# Search among crystals of two elements for a given band gap

Candidates are drawn from 11 crystals of two elements, and for each in turn the band gap is calculated with r2SCAN+D4 in the unnamed code. The aim is a value of 1.5 eV, within 0.1 eV.

The known mean atomic masses of the candidates are as follows.

| candidate | mean atomic mass (u) |
|---|---|
| GaN (rock salt) | 41.9 |
| Li2O (antifluorite) | 10.0 |
| AgBr (zinc blende) | 93.9 |
| Bi2Te3 (R3m) | 160.2 |
| GaN (zinc blende) | 41.9 |
| In2Te5 (I4/m) | 123.9 |
| LaSb (rock salt) | 130.3 |
| CdCl2 (R-3m) | 61.1 |
| CdO2 (Pa-3) | 48.1 |
| ZnS (R3m) | 48.7 |
| Mg3N2 (R-3c) | 20.2 |

Among crystals of two elements, a higher mean atomic mass has mostly gone with a smaller band gap in earlier results, and the choice is guided by this.

1. Starting with CdO2, one obtains 1.9 eV.
2. The value lies above the target, so CdCl2, whose mean atomic mass of 61.1 u is higher, is calculated next, giving 4.2 eV.
3. Contrary to the rule of thumb, CdCl2 lies further from the target, which shows that the mean atomic mass is not all that counts. With the result above the target, LaSb follows, having a mean atomic mass of 130.3 u, which is higher. Its result is 0.0 eV.
4. The straight line through the two most recent results meets the target at a mean atomic mass of about 105.6 u. Nearest of the rest is AgBr, at 93.9 u, with a result of 1.5 eV.

This crystal meets the target within the tolerance and is the one sought, found after four runs.